Using r2SCAN0 in VASP, we calculate the band gap of 10 crystals with the zinc-blende structure one at a time until one lies within 0.200 eV of 6.372 eV. The crystal structures were relaxed with PBEsol before these calculations. Below, the candidates are listed with their known mean atomic mass.

| candidate | mean atomic mass (u) |
|---|---|
| ZrC | 51.6 |
| ZnTe | 96.5 |
| KBr | 59.5 |
| HgS | 116.3 |
| ZnS | 48.7 |
| HfC | 95.3 |
| CdS | 72.2 |
| CdO | 64.2 |
| MgO | 20.2 |
| SnC | 65.4 |

Within crystals with the zinc-blende structure, earlier results show that the band gap is mostly smaller when the mean atomic mass is higher. Candidates are chosen with this in mind. The first candidate is ZnTe. Its band gap comes out as 3.346 eV. Since the value is below the target, the next choice is ZrC, whose mean atomic mass is lower at 51.6 u. The result is 1.657 eV. With ZrC the result got worse, contrary to the rule of thumb. This shows that the mean atomic mass is only a rough guide. We continue. We need a higher value and therefore a lower mean atomic mass. The next candidate, MgO (20.2 u), yields 6.396 eV. The search ends with this crystal, which meets the target after three runs.